We want to know at which share of S replaced by Te the lattice parameter a of AgCSN (R3m) comes to 7.9209 Å, allowing 0.0400 Å either way. PET-MAD-S 1.6 calculations in UPET will tell us. Keep in mind that runs exist for 0, 33.3, 66.7 and 100 % only.

Starting at 100 %, we obtain 8.2319 Å. Our first run sat at the end of the range of settings, and its value came out too high. Only settings on one side remain, so we try 66.7 % next, which gives 7.9279 Å. That meets the target of 7.9209 Å within the tolerance, and the search ends.